The question here is which biaxial strain in the (001) plane sets the volume per atom of Ga3In3As2N4 (Cm) to 18.14 Å³, within 0.06 Å³, and we answer it with PET-OMat-S calculations in UPET 0.3.1. Only the settings 0, +1, +2 and +3 % are open to calculation.

We start at +3 % and obtain 18.31 Å³. The current result is too high. It is known that stretching a crystal usually gives it more volume. The search accordingly steps to +2 %, where the value becomes 18.01 Å³. Since +2 % and +3 % are adjacent settings whose results lie on either side of 18.14 Å³, and neither lies within the tolerance, the search stops here. It reports +2 % as the closest, with 18.01 Å³, and estimates from a straight line that the target corresponds to about +2.4 %.